We have 11 crystals of space group I-4 that contain oxygen, and we want to find one with a transverse speed of sound of 2.32 km/s, within 0.07 km/s. The transverse speed of sound is calculated with MACE-MPA-0 in MACE, one candidate at a time.

For each candidate, the mean atomic mass is already available. The table below lists it.

```
candidate  mean atomic mass (u)
RbLaAu4O8                 81.45
Cd4SiGeO8                 48.45
AlSbO4                    35.46
Mg4SiGeO8                 23.28
SiGeSn2O8                 38.84
ScTaSi2O8                 34.17
Zn4SiSnO8                 38.31
AlPO4                     20.33
HfSi2SnO8                 40.11
BeSO4                     17.51
YNbGe2O8                  37.92
```

When we choose among the candidates, a pattern from earlier results helps. In crystals of space group I-4 that contain oxygen, those with a higher mean atomic mass mostly have a lower transverse speed of sound.

Our first choice is Mg4SiGeO8, and the calculation gives 3.62 km/s.

Since the value exceeds the target, the next candidate should have a higher mean atomic mass. The calculation for Cd4SiGeO8, whose mean atomic mass is 48.45 u, gives 1.69 km/s.

If we draw a straight line through the last two results, it reaches the target at a mean atomic mass of roughly 40.23 u. The closest remaining candidate is HfSi2SnO8 (40.11 u), which gives 3.53 km/s.

Here the search stops without a result. If we follow the rule that guided it and look at the values gathered so far, the mean atomic mass we are after should be between 40.11 u and 48.45 u. No untried candidate sits inside those bounds. Of all the crystals we computed in three runs, Cd4SiGeO8 came closest, with a value of 1.69 km/s.